The question is which of 16 crystals of 5 elements has a band gap of 2.612 eV, within 0.100 eV. The band gap is calculated with LDA in Quantum ESPRESSO, one candidate at a time. The crystal structures had been relaxed with r2SCAN before these calculations. The candidates and their known mean atomic masses are as follows.

| candidate | structure | mean atomic mass (u) |
|---|---|---|
| HfSiGeSnO8 | Cmm2 | 44 |
| ZrHfTa3NbC6 | Cm | 81 |
| BaNaHfNbO6 | F-43m | 53 |
| NbWMo2Si2C2 | P3m1 | 69 |
| BaSrNbPbO6 | Pmmm | 62 |
| La2HSeSF | P3m1 | 68 |
| In6Sb2As2PN | Cm | 94 |
| NaCaHfNbO6 | F-43m | 43 |
| LaTiAlPbO6 | F-43m | 52 |
| Si2Ge3SnPbC | Pmm2 | 76 |
| Mg2Ag4GeSnSe8 | C2 | 81 |
| CsRb2KZr2F12 | P3m1 | 42 |
| Ge3Sb2Te3SeS2 | Cm | 90 |
| Zr2HfMoC2N2 | Pm | 64 |
| Sr2TiTaNi2As4 | C222 | 82 |
| La2Sc8AlInN12 | C2/m | 39 |

Guide for the search: earlier results for crystals of 5 elements. In these, the band gap is mostly smaller where the mean atomic mass is higher.

Run 1: Ge3Sb2Te3SeS2. Result: 0.340 eV. The last result is too low. A crystal with a lower mean atomic mass is next. This is La2HSeSF, with a mean atomic mass of 68 u. It gives 1.734 eV. By a straight line through the last two points, the target needs a mean atomic mass of about 54 u. Of the remaining crystals, BaNaHfNbO6 is closest with 53 u. It yields 2.423 eV. A straight line through the last two results puts the target at a mean atomic mass of about 49 u. Among those left, LaTiAlPbO6 comes nearest, at 52 u. It gives 2.550 eV. The condition is fulfilled by this crystal. No further candidates are examined.